Which of 15 crystals that contain calcium has a Debye temperature of 410.4 K, to within 10.0 K? I answer it with SevenNet-0 in SevenNet, one candidate after another. Here is the volume per atom for each candidate, as known from earlier calculations.

\begin{tabular}{lr}
\hline
candidate & volume per atom (Å³) \\
\hline
BaCaHf2O6 (Pmm2) & 14.4 \\
CaSe (rock salt) & 26.5 \\
CaGaAsO (P6\_3mc) & 19.7 \\
CaMg2Sn2S5 (I4/mmm) & 22.4 \\
SrCaBi (I4/mmm) & 37.1 \\
Ca2MgSbN (P4/mmm) & 21.0 \\
Ca8Bi3SbO2 (Amm2) & 26.9 \\
CaTe3 (P4/mmm) & 32.7 \\
CaMoSnO6 (P312) & 13.8 \\
CaCuSe2 (P4/mmm) & 23.2 \\
Ca6GeSnO2 (P4/mmm) & 22.0 \\
Ca3Ru2O7 (I4/mmm) & 12.7 \\
SrCaTa2O6 (P4/mmm) & 13.3 \\
SrCaInPd2 (Cc) & 25.0 \\
CaLaTiAlO6 (F-43m) & 11.4 \\
\hline
\end{tabular}

Among crystals that contain calcium, a larger volume per atom mostly goes with a lower Debye temperature, according to earlier results. That guides which candidate I try. My first calculation is for Ca8Bi3SbO2 and gives 229.9 K. The value is too low. Next is CaGaAsO, with a smaller volume per atom of 19.7 Å³, and it gives 299.4 K. Too low, so I move to a smaller volume per atom. SrCaTa2O6 has 13.3 Å³ and comes out at 401.3 K. This lies within the tolerance, so the search ends with this crystal after three runs.